Our aim is to tune the biaxial strain in the (0001) plane until the minimum direct gap of AlBiO3 (R3m) equals 3.99 eV within 0.01 eV, with every step computed using HSE06@PBE in GPAW. Before these calculations, the crystal structures had been relaxed with a different method, namely r2SCAN. A run is possible at each of -2.4, -1.2, 0, +1.2 and +2.4 %, and these are the only settings we can use.

At 0 %, the initial run gives a value of 4.10 eV. This is too high, and a single run does not tell us which way to move, so a second run is made at -2.4 %. It gives 3.99 eV. That is within the tolerance around the target of 3.99 eV, which brings the search to an end.